The question was at which thickness of a film with (001) faces the mean nearest-neighbour distance of Ti2O3 (Pnma) would come to 2.005 Å, with a tolerance of 0.005 Å. Calculations with PBE in GPAW 26.7.0 were used to answer it. Runs could be carried out only at 4.1, 8.2, 12.3 and 16.4 Å.

At 8.2 Å, the first calculation gave 1.956 Å. This came out too low, but one run alone did not show the direction, so a second run followed at 4.1 Å, giving 1.901 Å.

The last step went the wrong way, so the next run was made on the other side, at 16.4 Å. It gave 2.016 Å. With the target lying between the runs at 8.2 Å and 16.4 Å, the next setting was 12.3 Å. The result was 2.003 Å. This met the requirement, and no further runs were made.